### Target maximum atomic spin moment in films that contain silicon

The aim is to find which of 10 films that contain silicon has a maximum atomic spin moment of 0.7 μB, within 0.1 μB. The maximum atomic spin moment is calculated for one candidate at a time with PBE in CP2K 2026.2. The crystal structures were relaxed with PBEsol before these calculations. The following values of the density of states near the Fermi level come from earlier calculations on the candidates.

| candidate | crystal structure | film | DOS within 0.2 eV of the Fermi level (states/eV per atom) |
|---|---|---|---|
| FeCo2Si(110) | Heusler | 5.9 Å | 0.70 |
| Fe6SiSn(0001) | – | 8 Å, Si at the surface | 0.78 |
| TaFe2MoSi4(001) | – | 9 Å, Ta at the surface | 0.64 |
| CoRuSi2(001) | P2_1 | 13.7 Å | 0.47 |
| VNi4Si2Ge(100) | – | 9 Å, V at the surface | 0.65 |
| Fe2Pt3Si(110) | – | 11 Å, Si at the surface | 0.51 |
| CoSi(110) | CsCl type | 11.7 Å | 0.48 |
| CaMnSi(100) | P4/nmm | 3.9 Å | 0.86 |
| Ti4Co5Si6(110) | – | 9 Å, Ti at the surface | 0.64 |
| VWSi4(0001) | – | 9 Å, V at the surface | 0.55 |

The choice is guided by earlier results for films that contain silicon: a larger maximum atomic spin moment is mostly found where the density of states near the Fermi level is higher. For the first candidate, Fe2Pt3Si(110), the maximum atomic spin moment comes out as 3.1 μB. Above target. Next is CoRuSi2(001), chosen for its lower density of states near the Fermi level (0.47 states/eV per atom), with the result 0.7 μB. This is within the tolerance. The search ends after two runs with this crystal.